Which of 11 crystals of space group Cmmm that contain nickel has a net spin moment per atom of 1.4 μB, within 0.1 μB? The net spin moment per atom is calculated for one candidate at a time, with LDA in SIESTA 5.4.2. All structures come from an earlier relaxation with PBE.

Earlier calculations report the density of states near the Fermi level for all candidates. The values are collected in the following table.

```
candidate  DOS within 0.2 eV of the Fermi level (states/eV per atom)
FeCoNi2                                                         0.89
CoNi2Cu                                                         1.35
Mn3FeNi4                                                        0.92
Mn3CoNi4                                                        1.13
CoNiCu2                                                         1.30
Fe3Ni2Pt                                                        0.65
CoNi2Ru                                                         1.54
CoNi2Pd                                                         1.47
Co2NiPt                                                         1.25
Fe4Co3Ni                                                        1.10
Fe2NiPt                                                         0.67
```

We choose candidates using a trend in earlier results for crystals of space group Cmmm that contain nickel. In these, the net spin moment per atom is mostly smaller when the density of states near the Fermi level is higher.

For Fe2NiPt, the first candidate, the calculated net spin moment per atom is 1.6 μB. This is too high, so the next candidate has a higher density of states near the Fermi level: FeCoNi2, with 0.89 states/eV per atom. It gives 1.4 μB. This matches the target of 1.4 μB. The search stops with this crystal.